This section searches for the strain along [0001] under uniaxial stress that gives Si3Ge (R3m) a uniaxial stress of -2.30 GPa, within 0.40 GPa, using PBEsol in VASP. Only the settings -2.4, -1.2, +1.2 and +2.4 % can be used for runs.

The search begins with a run at +2.4 %, which gives 3.95 GPa.

The current value is too high. Since more stretching needs more tensile stress, the next setting has to lie on the side that corrects this, which is +1.2 %. It gives 2.00 GPa.

Fitting a straight line to the last two runs places the target at about -1.4 %. We take -1.2 %, the nearest available setting, which yields -2.06 GPa.

The result is within the tolerance, which ends the search.